Calculations in GPAW with PBE are used here. They should find the share of Ba replaced by Sr at which BaTiO3 (R3m) reaches a volume per atom of 13.110 Å³, within 0.060 Å³. The choice of settings is fixed. Calculations can be done at 0, 33.3, 66.7 and 100 %, and at no other values.

Run one is at 100 %. It yields 12.338 Å³.

Because the first run sat at the end of the range and came out too low, only one side can be searched. 66.7 % is tried next. It yields 12.695 Å³.

The linear estimate from the last two runs is 28 %. Nearest to that is 33.3 %, which gives 13.072 Å³.

That is close enough to 13.110 Å³. The search stops after three runs.